Picking a crystal by estimated Vickers hardness from among crystals of space group R3m

We have 14 crystals of space group R3m, and we want the one whose estimated Vickers hardness comes to 10.25 GPa, give or take 0.10 GPa. Each candidate gets its own PET-MAD-S 1.6+D3(BJ) calculation in UPET. Earlier calculations give us the bulk modulus of every candidate, as listed here:

| candidate | bulk modulus (GPa) |
|---|---|
| AlGa3Sb3As | 56.9 |
| AlGa4As5 | 66.8 |
| AlIn4As5 | 60.7 |
| AlGa4P5 | 81.7 |
| Al2PN | 124.5 |
| Al4GaAsP4 | 79.4 |
| Ga5SbAs2P2 | 66.9 |
| AlIn4Sb5 | 46.1 |
| Al3GaSbAs3 | 63.9 |
| In5As3P2 | 61.4 |
| Al4SbAs3 | 64.9 |
| Al3GaAs3P | 72.5 |
| AlGa3In3As7 | 61.7 |
| Al2SbAs | 59.5 |

Earlier results for crystals of space group R3m show that those with a higher bulk modulus mostly have a higher estimated Vickers hardness, and we use this to guide the choice. Starting with Al3GaSbAs3, the estimated Vickers hardness is 5.40 GPa. This is below the target. The next crystal is Al2PN, whose bulk modulus of 124.5 GPa is higher. It gives 10.25 GPa. This result is close enough to 10.25 GPa, which makes it the crystal we were after.